Pressure and the minimum direct gap of LaAlO3 (R-3c)

At which pressure does the minimum direct gap of LaAlO3 (R-3c) reach 3.719 eV, within 0.007 eV? Calculations with LDA in Quantum ESPRESSO 7.5 answer this. The geometries come from an earlier relaxation with r2SCAN. Only the settings 0, 3, 6, 9 and 12 GPa are available for runs.

First, a run at 3 GPa. It gives 3.825 eV. This is too high. One run does not show which way to go. So a second run is made at 9 GPa. It gives 3.749 eV. Drawing a straight line through the last two results gives about 11.4 GPa. The run at 12 GPa, the nearest setting, yields 3.716 eV. The value falls within the tolerance. The search took three runs in all.